### Screening crystals of space group P4/mmm for a target maximum zone-centre phonon frequency without LO shift

There are 12 crystals of space group P4/mmm to choose from. The aim is a maximum zone-centre phonon frequency without LO shift of 840.68 cm⁻¹, within 20.00 cm⁻¹. Candidates are calculated one after the other with SevenNet-l3i5 in SevenNet 0.13.0. For every candidate, the mean atomic mass is known beforehand. The following table gives it.

| candidate | mean atomic mass (u) |
|---|---|
| Sr2Ni2O5 | 41 |
| CdPbF4 | 66 |
| HfNbNi2 | 97 |
| IrRu | 147 |
| YTiAl2O6 | 29 |
| Ba2TaAlO6 | 58 |
| Ba2NbBiO6 | 67 |
| Co3PdPt2 | 112 |
| Y2ScAlO6 | 35 |
| Rb2CdPbCl6 | 70 |
| Co2NiRuSi8 | 42 |
| Ca2ZnCdO4 | 40 |

Within crystals of space group P4/mmm, crystals with a higher mean atomic mass mostly show a lower maximum zone-centre phonon frequency without LO shift. This comes from earlier results. It guides which candidate we try. The first candidate is Rb2CdPbCl6. Its maximum zone-centre phonon frequency without LO shift comes out at 239.20 cm⁻¹. This is below the target. A lower mean atomic mass should help. YTiAl2O6 has a mean atomic mass of 29 u, and its result is 833.67 cm⁻¹. This is within the tolerance of the target. This crystal is the one we were looking for.